The search covers 10 crystals that contain zirconium and stops at one whose formation energy is -1.419 eV/atom, within 0.100 eV/atom. Calculations use PBE in CP2K 2026.2, one candidate per run. The mean atomic mass of each candidate is already known and is listed below.

\begin{tabular}{lrr}
\hline
candidate & structure & mean atomic mass (u) \\
\hline
MgZr2ZnO6 & R3 & 36.81 \\
Ba3Zr2HfO9 & P-3m1 & 61.13 \\
ZrHf3Se8 & P-42m & 104.87 \\
ScZrPd4 & F-43m & 93.64 \\
Zr2AlC & P6\_3/mmc & 55.36 \\
ZrTa5C6 & P-3m1 & 89.00 \\
Zr3Hf2CN4 & I4mm & 69.87 \\
Zr3Ti3MoN7 & Cm & 43.66 \\
ZrO2 & P4\_2/nmc & 41.07 \\
Zr4C3N & R-3m & 51.87 \\
\hline
\end{tabular}

Earlier results for crystals that contain zirconium show that those with a higher mean atomic mass mostly have a higher formation energy. The search uses this to choose the next candidate.

The first run, for Zr2AlC, yields a formation energy of -0.722 eV/atom.

Too high. The next candidate, MgZr2ZnO6, has a lower mean atomic mass of 36.81 u and gives -2.816 eV/atom.

From the last two results, a linear estimate puts the target at about 49.19 u in mean atomic mass. Among those left, Zr4C3N is nearest at 51.87 u, and its result is -1.196 eV/atom.

The linear estimate from the last two results is a mean atomic mass of about 49.80 u. The closest remaining candidate is Zr3Ti3MoN7, with 43.66 u. It gives -1.486 eV/atom.

With this value inside the tolerance, the crystal is the one sought, and the workflow finishes after four runs.